## Search among films that contain magnesium for a target minimum direct gap

This page records a search among 9 films that contain magnesium for a minimum direct gap of 1.88 eV, within 0.10 eV. Each candidate is calculated in turn with PBE in VASP. For reference, mean nearest-neighbour distance is listed below for all candidates, taken from calculations made earlier.

```
candidate          crystal structure                   film  mean nearest-neighbour distance (Å)
MgZnO2(101)                 I4_1/amd                  7.7 Å                                2.034
MgTiO3(100)                     C2/m                 12.7 Å                                1.872
Mg4TeSe3(11-20)                  R3m                 10.8 Å                                2.577
Mg2Zn3O5(100)                   C2/m                  3.4 Å                                1.998
MgHg2SeS2(11-20)                P3m1                  6.4 Å                                2.494
Mg2Sn2As3P(11-20)                  –  9 Å, P at the surface                                2.552
La2MgTiO6(010)                P2_1/c                  5.7 Å                                2.008
MgTa2O6(100)                P4_2/mnm                  9.5 Å                                1.932
MgZrN2(11-20)                   R-3m                  8.0 Å                                2.150
```

Previous calculations on films that contain magnesium mostly show a smaller minimum direct gap for those with a larger mean nearest-neighbour distance. The search was guided accordingly.

A first calculation for MgHg2SeS2(11-20) yields 1.32 eV. The result is below the target. MgZrN2(11-20), whose mean nearest-neighbour distance is smaller (2.150 Å), is calculated next, and 0.84 eV is obtained. The result for MgZrN2(11-20) moved away from the target, against the rule of thumb, so the mean nearest-neighbour distance is not all that counts. The search is continued. Since the value is too low, a smaller mean nearest-neighbour distance is looked for. MgTiO3(100) (1.872 Å) is chosen and gives 3.55 eV. Fitting a straight line to the last two results gives a mean nearest-neighbour distance of about 2.043 Å. So MgZnO2(101) is next, at 2.034 Å. Its result is 1.87 eV. The target of 1.88 eV is met within the tolerance, so this crystal is the one that was looked for.